Among 15 crystals of space group Cmmm, I search for a Debye temperature of 435 K within 10 K, using PBEsol in the unnamed code for one candidate after another. Earlier calculations provide the volume per atom for each candidate, as follows.

| candidate | volume per atom (Å³) |
|---|---|
| In3Ni2Au | 18.4 |
| NbCo2Mo | 13.0 |
| TaWSi2Ge2 | 14.6 |
| TaNbO4 | 11.7 |
| Nb3Cu | 16.1 |
| ZrHfTi2N2 | 13.7 |
| Hf2SiGeO8 | 10.6 |
| ThVB4 | 10.7 |
| In3Ni2Cu | 17.1 |
| TaMo | 16.3 |
| AgMo | 15.8 |
| ScWO4 | 11.5 |
| Al7Ru | 15.0 |
| NbAl6W | 15.2 |
| Nb2CuRu | 15.0 |

My choice was guided by earlier results for crystals of space group Cmmm. In these, a larger volume per atom mostly comes with a lower Debye temperature. ZrHfTi2N2 comes first, and its Debye temperature is 518 K. To bring the value down, I pick Al7Ru, with a larger volume per atom (15.0 Å³), and get 430 K. This is the crystal I was looking for.